Here we have 12 point defects in crystals that contain magnesium, and we want the one whose defect formation energy is 4.687 eV, within 0.300 eV. We'll compute defect formation energy candidate by candidate with PBEsol in Quantum ESPRESSO.

Here is the maximum shift of a host atom of each candidate, from earlier calculations:

```
candidate  crystal structure                                      defect  max. shift of a host atom (Å)
MgZn3O4                 P3m1   O vacancy (site 2 of 4), cell of 31 atoms                          0.156
LiMgBi          half-Heusler         Li-on-Mg antisite, cell of 24 atoms                          0.048
MgZn4CdO6               P3m1  Zn vacancy (site 1 of 4), cell of 35 atoms                          0.415
MgSiN2                 I-42d         Mg-on-Si antisite, cell of 32 atoms                          0.265
MgSiO3                  C2/m                Mg vacancy, cell of 29 atoms                          0.222
MgZnSn2O6                 R3         Sn-on-Mg antisite, cell of 40 atoms                          0.213
MgZnO2                 P-4m2         Zn-on-Mg antisite, cell of 32 atoms                          0.017
MgZnSi2O6                 R3         Si-on-Mg antisite, cell of 40 atoms                          0.213
MgZn2CdO4                 Pm                Mg vacancy, cell of 31 atoms                          0.964
CaMgO2                  R-3m                 O vacancy, cell of 27 atoms                          0.036
Mg6AgAu               P4/mmm         Mg-on-Au antisite, cell of 32 atoms                          0.102
CaMgO4                P2_1/c         Ca-on-Mg antisite, cell of 24 atoms                          0.169
```

Here's a helpful pattern: among point defects in crystals that contain magnesium, the maximum shift of a host atom and the defect formation energy tend to rise together. A larger maximum shift of a host atom mostly means a higher defect formation energy.

We start with the Zn-on-Mg antisite in MgZnO2, and its defect formation energy comes out at 2.372 eV.

Too low. Next is the Mg vacancy in MgSiO3, whose maximum shift of a host atom is larger at 0.222 Å, and it gives 7.766 eV.

The linear estimate from the last two results says maximum shift of a host atom should be about 0.105 Å. We take the Mg-on-Au antisite in Mg6AgAu, with 0.102 Å, the closest left, and get 1.744 eV.

A linear estimate from the last two runs points to a maximum shift of a host atom of around 0.161 Å. So next is the O vacancy in MgZn3O4, at 0.156 Å, and the result is 4.379 eV.

Since the result is below the target, we pick the Ca-on-Mg antisite in CaMgO4 with its larger maximum shift of a host atom of 0.169 Å. That gives -0.425 eV.

So the Ca-on-Mg antisite in CaMgO4 took us further from the target, even though maximum shift of a host atom said otherwise. Maximum shift of a host atom is only a rough guide, and the search continues. Since the result is below the target, we pick the Sn-on-Mg antisite in MgZnSn2O6 with its larger maximum shift of a host atom of 0.213 Å. That gives 4.757 eV.

This one meets the target of 4.687 eV within the tolerance, which makes it the crystal we were after.